At which biaxial strain in the (001) plane does the density of Ba2TiSnO6 (P4/mmm) reach 6.54 g/cm³, within 0.01 g/cm³? Rigid-ion Morse calculations in LAMMPS 22 Jul 2025 answer this. Calculations are available only at the following settings: -1.5, -0.75, 0, +0.75 and +1.5 %.

At -1.5 %, the first run yields 6.76 g/cm³.
The result is too high, and because stretching a crystal usually lowers its density, the next setting is -0.75 %. It yields 6.70 g/cm³.
A linear estimate from the last two runs points to about +1.25 %. The closest setting available is +1.5 %, which gives 6.54 g/cm³.
This meets the target of 6.54 g/cm³: +1.5 % gives 6.54 g/cm³, after three runs.